The aim is to find, among 8 crystals of space group Pm, one with a density of 5.71 g/cm³ to within 0.20 g/cm³. Each candidate is calculated in turn with r2SCAN in VASP.

The known mean atomic mass of all candidates is listed in the following table.

| candidate | mean atomic mass (u) |
|---|---|
| SiGe4Sn2Pb | 95.40 |
| SiGe | 50.36 |
| TiTaVWC2 | 81.27 |
| Cs4ZnHgCl8 | 77.23 |
| Zr2SbAs3S12 | 50.76 |
| Al3GaSb3P | 68.37 |
| HfTi2Pb3O9 | 69.32 |
| Si11Ge5 | 42.01 |

Candidates are chosen using a trend seen in earlier results for crystals of space group Pm. Those with a higher mean atomic mass mostly show a higher density.

The calculation for Cs4ZnHgCl8, the first candidate, yields a density of 3.65 g/cm³. To raise the value, the next candidate has a higher mean atomic mass. This is SiGe4Sn2Pb at 95.40 u, giving 5.77 g/cm³. That meets the target of 5.71 g/cm³ within the tolerance. The search ends here, after two runs.